Screening crystals of space group Pc for a target value of the volume per atom

Using r2SCAN in VASP 6.6.1, the volume per atom is calculated for one candidate after another, in order to find which of 11 crystals of space group Pc reaches 9.208 Å³ within 0.700 Å³.

Already known for all candidates is the mean atomic mass, listed in the table below.

```
candidate    mean atomic mass (u)
Ga2Cu2Te3S                     85
Cd3HgSe4                      107
HfTiS4                         59
AlGaAg2Te4                    103
ZnCdSiGeO6                     37
TaNbAsP                        95
AlIn3N4                        53
Zn2GeSnN4                      47
HfTa2NbV2C4                    78
RbKSnI6                       112
Li2ZnSnS4                      41
```

Since earlier results for crystals of space group Pc show that a higher mean atomic mass mostly accompanies a larger volume per atom, this relation serves as a guide in choosing among the candidates.

The first candidate is Li2ZnSnS4, whose volume per atom comes out as 21.376 Å³. As the value exceeds the target, the next candidate should have a lower mean atomic mass. This is ZnCdSiGeO6, at 37 u, which gives 9.320 Å³. As this agrees with the target value of 9.208 Å³ within the tolerance, this crystal is the one sought.